## Finding the biaxial strain in the (001) plane that gives TiW2 (Cmmm) a chosen density

Using MACE-MPA-0 in MACE 0.3.16, we look for the biaxial strain in the (001) plane at which TiW2 (Cmmm) has a density of 14.32 g/cm³, give or take 0.02 g/cm³. The workflow can run calculations only at -1.5, -0.75, 0, +0.75 and +1.5 %.

At +0.75 %, the first calculation gives 14.21 g/cm³.

The current value is too low. Since stretching a crystal usually lowers its density, the next setting has to lie on the side that corrects this, which is 0 %. It gives 14.31 g/cm³. The result is within the tolerance, which ends the search.